This section searches 11 crystals that contain copper for a Debye temperature of 174 K within 7 K. Each candidate is calculated in turn with MACE-MPA-0 in MACE.

The mean atomic mass of each candidate is already known and appears in the following table.

```
candidate    structure  mean atomic mass (u)
Ni2CuSn           Pmmm                  74.9
NiCu2Pt           C2/m                  95.2
CoCu2Ag2Rh3         P1                  88.8
InCu2Au2Sb        I4mm                 126.3
CuAg2Sn         Pmn2_1                  99.5
Cu3Ag3Pt          Cmcm                 101.3
Al2CuAg           P3m1                  56.3
HfZnCu2Se4       I-42m                  85.9
CoCu2Ag         P6/mmm                  73.5
Mg3Cu5O8            Pm                  32.4
Co2NiCu2          Immm                  60.7
```

Earlier results for crystals that contain copper show that those with a higher mean atomic mass mostly have a lower Debye temperature. This guides the choice of candidates.

The first candidate is Ni2CuSn, and its Debye temperature comes out as 362 K.

The result is too high. A higher mean atomic mass points to InCu2Au2Sb, with 126.3 u, and the calculation gives 169 K.

This crystal is the one the search looks for, so it ends here.